A target maximum zone-centre phonon frequency without LO shift among crystals of space group P4/nmm

Aim: among 8 crystals of space group P4/nmm, find one with a maximum zone-centre phonon frequency without LO shift of 584.55 cm⁻¹, within 10.00 cm⁻¹. Candidates are calculated one by one with PET-OMAD-S in UPET.

Earlier calculations already provide the volumes per atom of the candidates, shown here:

| candidate | volume per atom (Å³) |
|---|---|
| SrCuSeF | 17.546 |
| SrAgTeF | 21.878 |
| RbLiSe | 25.785 |
| BaAgTeF | 24.035 |
| ScInN2 | 11.872 |
| HfTaC2 | 11.521 |
| CaAgTeF | 20.123 |
| BaBrF | 24.648 |

Earlier results for crystals of space group P4/nmm show that a larger volume per atom mostly goes with a lower maximum zone-centre phonon frequency without LO shift, which guides the choice.

First candidate: RbLiSe, with a maximum zone-centre phonon frequency without LO shift of 346.96 cm⁻¹. The result is too low. Next comes SrCuSeF, whose volume per atom is smaller (17.546 Å³). It gives 296.02 cm⁻¹. Moving away from the target, SrCuSeF shows that volume per atom is not the only factor. The search goes on. To go up, the next choice is HfTaC2, whose volume per atom of 11.521 Å³ is smaller. It gives 655.50 cm⁻¹. A straight line through the last two results puts the target at a volume per atom of about 12.710 Å³. Of those left, ScInN2 comes nearest (11.872 Å³) and gives 581.30 cm⁻¹. The result meets the target of 584.55 cm⁻¹, which ends the search with this crystal.